Search among crystals that contain molybdenum for a target formation energy

This section searches 10 crystals that contain molybdenum for a formation energy of -0.8632 eV/atom, within 0.0500 eV/atom. Calculations are done individually with VASP, using PBE.

Values of mean nearest-neighbour distance for each candidate, from earlier calculations, are listed below.

```
candidate    structure  mean nearest-neighbour distance (Å)
MoSnBr2N2        P-6m2                                 2.31
VCo3NiMo            C2                                 2.52
ReW6Mo           P-4m2                                 2.60
TaWMo2As2P2         Pm                                 2.50
Zr2WMoN4         P-6m2                                 2.12
Ba2ZnMoO6        Fm-3m                                 2.16
MoSnH2O6           R-3                                 1.56
Pt2RuMo3Si3       P3m1                                 2.51
W4Mo              C2/m                                 2.75
TiMoN             Cmmm                                 2.03
```

For crystals that contain molybdenum, earlier results indicate that a larger mean nearest-neighbour distance mostly goes with a higher formation energy. The next candidate is chosen on this basis.

The search starts with MoSnH2O6, which gives -1.2684 eV/atom. The result falls short of the target. The next candidate has a larger mean nearest-neighbour distance: TiMoN (2.03 Å), which gives -0.8222 eV/atom. This is the required crystal. The search is complete after two runs.